Among 11 crystals of four elements, you look for an elastic constant C11 of 305 GPa, with a tolerance of 10 GPa. The calculations run one by one in VASP 6.6.1 with r2SCAN. We start from known values. The next table gives the formation energy of each candidate from earlier work.

| candidate | formation energy (eV/atom) |
|---|---|
| KMgBiH6 (P3m1) | 0.0923 |
| Al4Co2RhRu (I4/mmm) | -0.7725 |
| LaNbSi2O8 (I-4m2) | -3.0690 |
| TiNb2SiC4 (P3m1) | -0.1446 |
| Ba2YTaO6 (Fm-3m) | -3.5221 |
| Sc2CuAgO4 (P-6m2) | -2.5763 |
| Cd5HgSeS5 (P31m) | -0.6896 |
| Ca6AuSiN2 (Fm-3m) | -0.8263 |
| ScGaCu2O4 (P-3m1) | -2.0455 |
| Sn3TeSeS (P3m1) | -0.3463 |
| Al2CuAgO4 (P-6m2) | -2.2848 |

We pick candidates with a simple rule that holds for crystals of four elements: a higher formation energy usually comes with a lower elastic constant C11.

For Cd5HgSeS5, the first candidate, you obtain 82 GPa.

Since the value falls short of the target, Sc2CuAgO4 comes next, with a lower formation energy of -2.5763 eV/atom. It gives 219 GPa.

To raise the value, you take Ba2YTaO6, with a lower formation energy (-3.5221 eV/atom), and obtain 303 GPa.

The value is close enough to 305 GPa, so this crystal is the answer.